# Minimum direct gap of GaCuO2 (R-3m) as a function of strain along [0001] under uniaxial stress

At which strain along [0001] under uniaxial stress does the minimum direct gap of GaCuO2 (R-3m) reach 1.56 eV, within 0.01 eV? Calculations with PBEsol in VASP answer this question. Calculations can only be run at 0, +1.2, +2.4 and +3.6 %.

The first run, at +3.6 %, gives 1.38 eV.

A value that is too low, from a first run at an extreme setting, leaves settings on one side only. Next in line was +2.4 %, which gave 1.47 eV.

According to a straight line through the last two runs, about +1.2 % should meet the target. The run at +1.2 %, the closest setting, gives 1.56 eV.

Since the result falls within the tolerance of the target, the search ends.